### Selecting one of the crystals that contain hafnium by its formation energy

A formation energy of -0.6390 eV/atom, within 0.0900 eV/atom, is sought among 9 crystals that contain hafnium. Candidates are calculated one after another with revPBE in GPAW.

The mean atomic mass of each candidate is already known. It is listed below.

```
candidate           mean atomic mass (u)
HfTaCN (P3m1)                       96.4
HfWSi (I4mm)                       130.1
HfPtRuSi2 (I-4m2)                  106.2
Hf2ZnSi (P4/mmm)                   112.6
BaHfAl2O6 (P4/mmm)                  46.6
Hf3AsPS3 (P-6)                      92.2
Hf6AlSiC4 (P-6m2)                   97.8
HfO2 (rutile)                       70.2
HfAl2PbO6 (P4/mmm)                  53.6
```

Earlier results for crystals that contain hafnium suggest a rule. A higher mean atomic mass mostly comes with a higher formation energy. Candidates were chosen with this in mind.

First, HfAl2PbO6 is tried. It gives a formation energy of -2.2439 eV/atom.

The value is too low. The search moves to a higher mean atomic mass. Hf3AsPS3, with 92.2 u, gives -1.0588 eV/atom.

By a linear estimate, the target lies at a mean atomic mass of about 105.9 u. The nearest candidate left is HfPtRuSi2 (106.2 u). It gives -0.7427 eV/atom.

A straight line through the two latest results points to a mean atomic mass near 110.8 u. Hf2ZnSi has a mean atomic mass of 112.6 u, the closest among those left. The result is -0.2829 eV/atom.

Of the values computed in four runs, the one for HfPtRuSi2 (-0.7427 eV/atom) came closest. By those results and the search rule, the wanted crystal should have a mean atomic mass between 106.2 u and 112.6 u. No untried candidate falls there, so the search ends without a result.